We search 11 crystals of space group Cmmm for a formation energy of -0.805 eV/atom, allowing a tolerance of 0.100 eV/atom. Each candidate is treated individually with the unnamed code at the r2SCAN level.

Previously calculated values of the mean nearest-neighbour distance are available for all candidates and are reported in the table that follows.

\begin{tabular}{lr}
\hline
candidate & mean nearest-neighbour distance (Å) \\
\hline
MgIn2Sn & 3.1792 \\
Nb3Cu & 2.7070 \\
VWSi4 & 2.5660 \\
Ba2SrSn3O9 & 2.2167 \\
TaWSi4 & 2.6467 \\
Ba4MgZr5O15 & 2.2279 \\
TaNb3Se8 & 2.5423 \\
Ti4C3O & 2.1326 \\
In3Ni2Ag & 2.6558 \\
AlWSe4 & 2.4809 \\
Al3RhRu2 & 2.5703 \\
\hline
\end{tabular}

For crystals of space group Cmmm, prior data suggest that the mean nearest-neighbour distance and the formation energy rise together: a larger mean nearest-neighbour distance mostly coincides with a higher formation energy. This relation is used to guide the search.

The search starts with Ti4C3O, which gives -1.547 eV/atom. With the result too low, Ba4MgZr5O15 is selected for its larger mean nearest-neighbour distance (2.2279 Å). Its calculated value is -3.422 eV/atom. For Ba4MgZr5O15, the value departed from the target against expectation, so the mean nearest-neighbour distance alone does not determine the outcome. The search proceeds nonetheless. With the result too low, Nb3Cu is selected for its larger mean nearest-neighbour distance (2.7070 Å). Its calculated value is 0.025 eV/atom. Drawing a straight line through the last two points, the target corresponds to a mean nearest-neighbour distance near 2.5916 Å. Of those left, Al3RhRu2 is closest at 2.5703 Å, and its result is -0.896 eV/atom. Its result meets the target of -0.805 eV/atom, so this is the crystal that was looked for.